**Searching crystals that contain oxygen for a given band gap**

The runs below search 11 crystals that contain oxygen for one whose band gap is 5.659 eV, allowing 0.200 eV either way. Each run covers one candidate and uses PBEsol+D3 in GPAW 26.7.0. Before these calculations, all structures were relaxed with a different method, PBE.

The search uses the mean atomic mass of each candidate, already known and given in this table.

| candidate | structure | mean atomic mass (u) |
|---|---|---|
| GaInO3 | R32 | 46.51 |
| AlGa2InO6 | Cm | 37.72 |
| MgZnO2 | P3m1 | 30.42 |
| SiO2 | C2/c | 20.03 |
| SiO2 | P3_221 | 20.03 |
| MgCd2PbO4 | Amm2 | 65.04 |
| GaSbO4 | P3_121 | 42.58 |
| MgZn2CdO4 | Cm | 41.43 |
| MgZn3O4 | Pmm2 | 35.56 |
| LiSbO2 | Pmma | 40.17 |
| InAgO2 | P4/mmm | 63.67 |

Within crystals that contain oxygen, previous results show an opposite trend between the two properties: as the mean atomic mass increases, the band gap mostly decreases. The next candidate is chosen with this in mind. The search starts with LiSbO2, whose band gap turns out to be 1.618 eV. To bring the result up, the search picks a crystal with a lower mean atomic mass: SiO2 (C2/c) (20.03 u). It gives 5.603 eV. With this result the search is complete. It took two runs in total.